## Identification of a crystal with a specified minimum direct gap among crystals of two elements

The minimum direct gap of 13 crystals of two elements is computed candidate by candidate at the r2SCAN-L level in VASP until a value of 1.927 eV within 0.200 eV is obtained. The crystal structures were not relaxed in these calculations but taken from a prior relaxation with HSE06+D3.

The mean atomic mass of each candidate, known beforehand, is listed below.

| candidate | mean atomic mass (u) |
|---|---|
| Te2C (P4_2/mnm) | 89 |
| CS2 (Cmce) | 25 |
| Se2C (P4_2/mnm) | 57 |
| CF4 (C2/c) | 18 |
| HgO (C2/c) | 108 |
| CO2 (Pbcn) | 15 |
| SiS2 (CdI2 type) | 31 |
| CO2 (Pnma) | 15 |
| CS2 (P4_2/mnm) | 25 |
| HgO (Pnma) | 108 |
| CO2 (Pa-3) | 15 |
| CO2 (P4_2/mnm) | 15 |
| AsCl3 (R-3) | 45 |

For crystals of two elements, it is known from earlier results that the minimum direct gap is mostly smaller where the mean atomic mass is higher. This relation is applied when candidates are chosen.

A value of 1.472 eV is obtained for HgO (C2/c), the first candidate. As the result is too low, Te2C is calculated next, its mean atomic mass of 89 u being lower. It yields 1.825 eV. The target of 1.927 eV is thus met by this crystal, and no further candidates were examined.